We want the pressure at which B2AsN (P-4m2) has a density of 4.946 g/cm³, with a tolerance of 0.010 g/cm³. Each run is a rev-vdW-DF2 calculation in CP2K. The available settings are 0, 3, 6 and 9 GPa. Values between them cannot be run.

Run 1 is at 6 GPa and gives 4.885 g/cm³. The next run uses 9 GPa and gives 4.952 g/cm³. This choice follows from two facts: the value so far is too low, and pressure raises the density. No further runs are needed, because this value is within the tolerance. In total, the search took two runs.